# Which biaxial strain in the (001) plane gives ZrTi2N3 (I4/mmm) the strain normal to the plane we want?

Using PET-MAD-S 1.6 in UPET 0.3.1, I look for the biaxial strain in the (001) plane at which the strain normal to the plane of ZrTi2N3 (I4/mmm) equals 0.87 %, within 0.08 %. Runs are available at -2, -1, +1 and +2 % and at no other setting.

My first run, at -1 %, gives 0.41 %.

With the value too low, I look at what we know: a crystal that is stretched in a plane usually gets thinner across it. This points me to -2 %, and that run gives 0.83 %.

That is close enough to 0.87 %, and the search ends.